Target: a mean nearest-neighbour distance of 2.59 Å, within 0.03 Å, among 17 crystals of space group R-3m that contain chromium. Candidates were calculated one by one with MACE-MPA-0 in MACE.

The mean atomic mass is already known for each candidate:

```
candidate	mean atomic mass (u)
TaNb2CrN4	59
ZrCr4N5	37
TaCrC2	64
NaCrSe2	58
Nb3CrN4	48
Ta6Cr7	112
Li2NbCr3O8	28
Ti4CrN5	31
CrAl2B6	19
Ti4CrC5	30
CsCrS2	62
MgCr4Te8	96
K3NaCrCl6	37
TaCrN2	65
CrMoC2	43
NbCrN2	43
ZrCrN2	43
```

Going by earlier results for crystals of space group R-3m that contain chromium, candidates with a higher mean atomic mass should mostly have a larger mean nearest-neighbour distance, so the choice is made on that basis.

First up is CrAl2B6: its mean nearest-neighbour distance comes out at 1.89 Å.

Too low. A higher mean atomic mass should help, so TaCrC2 (64 u) comes next, giving 2.11 Å.

That is too low, so next is a crystal with a higher mean atomic mass: Ta6Cr7, at 112 u. It gives 2.58 Å.

That identifies the crystal sought, and no further candidates are needed.